At which thickness of a film with (110) faces does the ionisation energy of GaP (zinc blende) come to 5.80 eV, within 0.01 eV? Calculations with HSE06@PBE in GPAW answer this. The geometries come from an earlier relaxation with PBEsol. At present, the runs are limited to 3.8, 7.7, 11.5 and 15.4 Å.

The search opens with a run at 3.8 Å, which gives 6.03 eV. With the first run at an extreme setting and a result above the target, there is no room to go further out. The search continues with 7.7 Å and obtains 5.80 eV. Since this lies within the tolerance of the target, no further runs are needed.